The aim is to find, among 12 crystals that contain molybdenum, a crystal whose Young's modulus is 345.14 GPa within 10.00 GPa. Each candidate is calculated in turn with PBEsol in the unnamed code.

The table lists the mean nearest-neighbour distance for each candidate, taken from earlier calculations.

```
candidate    structure  mean nearest-neighbour distance (Å)
TiTaAl5Mo       P4/mmm                               2.7529
TaWMoC2            R3m                               2.1341
Mo3Si            Pm-3n                               2.5015
AlWMo2        P4_2/mmc                               2.5347
MoSiAs          P4/nmm                               2.5480
WMoN2           Pmc2_1                               2.1421
Ta5Mo3N8          Amm2                               2.1744
ZrHf2MoPb2        Immm                               2.9335
MoO3            P6/mmm                               1.8952
Rh3Mo       Cu3Au type                               2.6942
Al2W5Mo          P-4m2                               2.5439
TiAlWMo           P4mm                               2.7014
```

For crystals that contain molybdenum, earlier results show that the Young's modulus is mostly lower when the mean nearest-neighbour distance is larger, so the next candidate is chosen with that in mind.

The first candidate is TiAlWMo, and its Young's modulus comes out as 246.98 GPa. Too low, so the search moves to a smaller mean nearest-neighbour distance. Mo3Si, at 2.5015 Å, gives 356.85 GPa. By a straight line through the last two results, the target lies at a mean nearest-neighbour distance of roughly 2.5228 Å. Next is AlWMo2 (2.5347 Å), with a result of 347.67 GPa. It is therefore the crystal that was sought, and no further candidates need checking.